The question here is which of 12 crystals of space group P-6m2 has a density of 3.691 g/cm³, within 0.400 g/cm³. The density is calculated for one candidate at a time with LAK in VASP.

For all candidates, the known mean atomic mass is given in the following table.

| candidate | mean atomic mass (u) |
|---|---|
| ScAlN2 | 24.99 |
| W5Mo2N7 | 86.37 |
| NbIr6Mo | 167.77 |
| SiGe | 50.36 |
| GaAlN2 | 31.18 |
| LuSc2AlO6 | 38.79 |
| Ti4AlSnC2 | 45.15 |
| Ti4AlPbC2 | 56.21 |
| Ti4AlGeC2 | 39.39 |
| Ti4AlSiC2 | 33.82 |
| ZrTiN2 | 41.78 |
| SrSn2PbO6 | 62.82 |

Within crystals of space group P-6m2, earlier results show that the density is mostly higher where the mean atomic mass is higher. This tendency guides the selection.

The first candidate is ZrTiN2, with a density of 6.245 g/cm³.

To bring the value down, the next candidate is ScAlN2, whose mean atomic mass is lower at 24.99 u. The result is 3.467 g/cm³.

Here the tolerance is met, and this crystal is the one that was looked for.